The goal is a crystal with a minimum optical phonon frequency of 70 cm⁻¹, within 4 cm⁻¹, from among 10 crystals that contain silicon. Each candidate is computed separately using GFN1-xTB in tblite 0.8.0. The mean atomic mass of each candidate is already known and is listed below.

| candidate | mean atomic mass (u) |
|---|---|
| SiSn2 (P3m1) | 89 |
| Si7PbC8 (F-43m) | 31 |
| Si5Ge2SnC4 (Pmm2) | 38 |
| Si3Ge4Sn (Amm2) | 62 |
| Si5Sn3 (R3m) | 62 |
| Si5Ge2Pb (R3m) | 62 |
| HfSi5Ge2C4 (Pmm2) | 43 |
| TaSi5Ge6 (C2) | 63 |
| SiSnC8 (Cm) | 24 |
| TaSi3Ge4 (P-4m2) | 69 |

Previous results for crystals that contain silicon relate the two properties. Those with a higher mean atomic mass mostly have a lower minimum optical phonon frequency, and this directs the choice. For the first candidate, Si7PbC8, the calculated minimum optical phonon frequency is 125 cm⁻¹. This is too high, so a crystal with a higher mean atomic mass is next: Si3Ge4Sn, with 62 u. It gives 35 cm⁻¹. A straight line through the last two results puts the target at a mean atomic mass of about 50 u. Of the remaining candidates, HfSi5Ge2C4 is nearest, with 43 u. It gives 56 cm⁻¹. To raise the value, a candidate with a lower mean atomic mass is taken: Si5Ge2SnC4, at 38 u. The result is 70 cm⁻¹. The result matches the target of 70 cm⁻¹ within the tolerance. This crystal is the one looked for.